There are 12 crystals of three elements to choose from. The aim is a density of 3.824 g/cm³, within 0.200 g/cm³. Candidates are calculated one after the other with PBE+D3(BJ) in the unnamed plane-wave code. The table below lists the mean atomic mass of each candidate. These values are already known.

| candidate | mean atomic mass (u) |
|---|---|
| Al2SeS2 (P-3m1) | 39 |
| ZrVS4 (P-6m2) | 45 |
| GePbF8 (C2/m) | 43 |
| InAgO2 (P4/mmm) | 64 |
| ZrSnSe4 (P2/m) | 88 |
| Al2AsBr (Cm) | 52 |
| Ga2TeSe (P3m1) | 87 |
| AgBiO2 (P4mm) | 87 |
| Ga2TeSe2 (R-3m) | 85 |
| Sn3Se2S4 (P-3m1) | 71 |
| WSeS (Pm) | 98 |
| WMoS4 (C2/m) | 68 |

We use a rule from earlier results for crystals of three elements. In these crystals, the density mostly rises with the mean atomic mass. So a higher mean atomic mass points to a higher density.

The first candidate is Ga2TeSe2. Its density comes out at 6.101 g/cm³. The value lies above the target. So the next candidate should have a lower mean atomic mass. We take InAgO2, whose mean atomic mass is 64 u. The result is 7.226 g/cm³. Against the rule of thumb, InAgO2 moved the value away from the target. The mean atomic mass is therefore not the only thing that matters. The search proceeds. Since the result is too high, the next candidate has a lower mean atomic mass. It is Al2SeS2, whose mean atomic mass is 39 u. The calculation gives 2.976 g/cm³. The result is too low. The search moves to a higher mean atomic mass. The next candidate is ZrVS4, at 45 u. It yields 3.932 g/cm³. The value meets the target of 3.824 g/cm³. The search ends with this crystal.